Films with (001) faces: crystal with a given electron affinity

Task: among 13 films with (001) faces, find one with an electron affinity of 1.507 eV (tolerance 0.100 eV). Method: PBEsol, in GPAW, one candidate per run. Mean nearest-neighbour distance of the candidates, from earlier calculations:

| candidate | crystal structure | film | mean nearest-neighbour distance (Å) |
|---|---|---|---|
| CsI3(001) | Pnma | 10.1 Å | 3.12 |
| ZrO2(001) | P4_2/mnm | 8.1 Å | 2.00 |
| KTlCl2(001) | – | 12 Å, Tl at the surface | 3.04 |
| TaAlO4(001) | P2/c | 7.3 Å | 1.87 |
| PbF2(001) | – | 8 Å, Pb at the surface | 2.34 |
| TiO2(001) | C2/m | 6.3 Å | 1.86 |
| ZrTiO4(001) | C2/m | 7.2 Å | 1.93 |
| RbBr(001) | – | 10 Å, Rb at the surface | 3.40 |
| CaSe(001) | rock salt | 14.7 Å | 2.91 |
| CsBr(001) | rock salt | 14.4 Å | 3.56 |
| TiWO4(001) | P2_1/c | 9.8 Å | 1.88 |
| TeO2(001) | P4_32_12 | 5.6 Å | 1.89 |
| SiGeO4(001) | P2_1 | 14.0 Å | 1.66 |

The choice is guided by earlier results for films with (001) faces, in which those with a larger mean nearest-neighbour distance mostly have a smaller electron affinity. For SiGeO4(001), the first candidate, the electron affinity is 5.394 eV. The result exceeds the target. Next: CsBr(001), whose mean nearest-neighbour distance is larger (3.56 Å). Result: 1.403 eV. Linear estimate from the last two results: mean nearest-neighbour distance about 3.51 Å. Closest remaining candidate: RbBr(001), at 3.40 Å. Result: 1.575 eV. The result matches the target 1.507 eV, so this is the crystal looked for. The search stops after three runs.